Determination of the biaxial strain in the (010) plane at which AlGa4In3As8 (Pm) attains a prescribed mean nearest-neighbour distance

For AlGa4In3As8 (Pm), the biaxial strain in the (010) plane is sought at which the mean nearest-neighbour distance equals 2.546 Å within a tolerance of 0.002 Å. The calculations are done with PET-OMat-S in UPET 0.3.1. Runs are possible at -1, 0, +1 and +2 %, and at no intermediate or other setting.

The first run, at 0 %, gives 2.522 Å. It is known that stretching a crystal usually moves its atoms apart. As the value so far is too low, the next setting lies on the side this indicates, and the run at +1 % gives 2.534 Å.

A straight line through the last two runs reaches the target at about +2.0 %. The nearest available setting is +2 %, which gives 2.546 Å. This lies within the tolerance of the target value, and no further runs are needed.